**Selecting from crystals of 5 elements by band gap**

The band gap should be 0.663 eV, within 0.100 eV. Candidates: 9 crystals of 5 elements, calculated in turn with revPBE in ABINIT 10.8.3. Structures were relaxed beforehand with PBE. Candidates with their known mean atomic mass:

```json
[
  {"candidate": "Ga2In2Sb2AsP", "structure": "P1", "mean atomic mass (u)": 89.8},
  {"candidate": "RbHf2AlS4O2", "structure": "Cmmm", "mean atomic mass (u)": 63.0},
  {"candidate": "Ba4ZrHfSn2O12", "structure": "I4/mmm", "mean atomic mass (u)": 62.4},
  {"candidate": "BaSrTiPbO6", "structure": "Pmm2", "mean atomic mass (u)": 57.6},
  {"candidate": "Ga2In2SbAs2P", "structure": "C2", "mean atomic mass (u)": 84.0},
  {"candidate": "ZrHfTiSiO8", "structure": "I-4m2", "mean atomic mass (u)": 39.5},
  {"candidate": "Mg4SiGe2SnN8", "structure": "P1", "mean atomic mass (u)": 31.3},
  {"candidate": "BaSrHfSnO6", "structure": "F-43m", "mean atomic mass (u)": 61.8},
  {"candidate": "BaSrHfTiO6", "structure": "F-43m", "mean atomic mass (u)": 54.7}
]
```

In earlier results for crystals of 5 elements, mean atomic mass and band gap mostly move in opposite directions: a higher mean atomic mass goes with a smaller band gap. The next candidate is chosen on that basis. The search starts at BaSrTiPbO6, which gives a band gap of 1.145 eV. Too high. RbHf2AlS4O2, whose mean atomic mass is 63.0 u, is higher in mean atomic mass and gives 0.674 eV. This crystal matches the target within the tolerance, which ends the search after two runs.